A target formation energy among crystals of four elements

Calculations with PBE in Quantum ESPRESSO are used to find which of 13 crystals of four elements has a formation energy of -1.3853 eV/atom, within 0.1000 eV/atom. They are made for one candidate at a time. Previous calculations provide the mean nearest-neighbour distance for all candidates. They are shown in the table that follows.

\begin{tabular}{lr}
\hline
candidate & mean nearest-neighbour distance (Å) \\
\hline
Bi2AsPO8 (C2) & 1.74 \\
In3CuAg2Au9 (P3m1) & 2.74 \\
Al2Ga3InP6 (Cm) & 2.39 \\
SrCaNb2O6 (P4/mmm) & 2.18 \\
CdHgSbCl (P3m1) & 2.74 \\
Cs2Rb2PBr (R-3m) & 3.51 \\
ZnPbAsP (R3m) & 2.51 \\
SrCaCu2Se4 (P4/mmm) & 2.64 \\
TiPtSiGe (Pmn2\_1) & 2.57 \\
AlGa2In2P5 (R3m) & 2.42 \\
YSc2GaN4 (R3m) & 2.26 \\
MgHf2CdO6 (R3) & 2.08 \\
TaNb2VO10 (P1) & 1.82 \\
\hline
\end{tabular}

Among crystals of four elements, a larger mean nearest-neighbour distance has mostly gone together with a higher formation energy in earlier results, and the search makes use of this.

The search starts with In3CuAg2Au9. Its formation energy is -0.0280 eV/atom.

This is too high, so the next candidate should have a smaller mean nearest-neighbour distance: SrCaNb2O6, with a mean nearest-neighbour distance of 2.18 Å. It gives -2.7855 eV/atom.

Joining the last two results by a straight line, we expect the target at a mean nearest-neighbour distance of about 2.46 Å. Among those left, AlGa2In2P5 (2.42 Å) is nearest and gives -0.3584 eV/atom.

By a linear estimate the target should lie at a mean nearest-neighbour distance of about 2.32 Å. No remaining candidate is closer than YSc2GaN4, at 2.26 Å, and its result is -1.3252 eV/atom.

This is the crystal we sought: YSc2GaN4, with -1.3252 eV/atom, found after four runs.